## Matching a desired minimum direct gap across crystals that contain silicon

Calculations with CP2K 2026.2 at the revPBE+D3(BJ) level were carried out candidate by candidate to find which of 11 crystals that contain silicon has a minimum direct gap of 5.374 eV within 0.200 eV. For each candidate, the table below gives the mean nearest-neighbour distance obtained in earlier calculations.

| candidate | structure | mean nearest-neighbour distance (Å) |
|---|---|---|
| SiO2 | I4_1/amd | 1.757 |
| Si3N4 | Fd-3m | 1.791 |
| Si2GeN4 | Cc | 1.745 |
| Si2GeSnO8 | Pmmm | 1.829 |
| ZnSiN2 | P3m1 | 1.772 |
| MgSiO3 | C2/m | 1.706 |
| SiGeSn2O8 | P2/m | 1.893 |
| Si2PbN4 | Cc | 1.777 |
| Si2N2O | Cmc2_1 | 1.667 |
| Si2SnO6 | C2 | 1.664 |
| SiO2 | rutile | 1.765 |

In earlier results for crystals that contain silicon, crystals with a larger mean nearest-neighbour distance mostly had a smaller minimum direct gap, which guides the selection here. A first calculation for SiGeSn2O8 gives 1.104 eV. As the result is too low, SiO2 (I4_1/amd) was taken next because of its smaller mean nearest-neighbour distance, 1.757 Å, and it gives 6.918 eV. On a linear estimate, the target should be met at a mean nearest-neighbour distance near 1.793 Å. Si3N4, with a mean nearest-neighbour distance of 1.791 Å, is the nearest of the remaining crystals and gives 3.551 eV. A linear estimate from the last two results places the target near a mean nearest-neighbour distance of 1.773 Å. The closest remaining candidate is ZnSiN2, with 1.772 Å. It gives 0.855 eV. For ZnSiN2, the result moved away from the target rather than toward it, indicating that more than the mean nearest-neighbour distance is at play. With the result below the target, we turned to SiO2 (rutile), whose mean nearest-neighbour distance of 1.765 Å is smaller, and found 5.358 eV. The search therefore ends with this crystal, which is the one that was sought.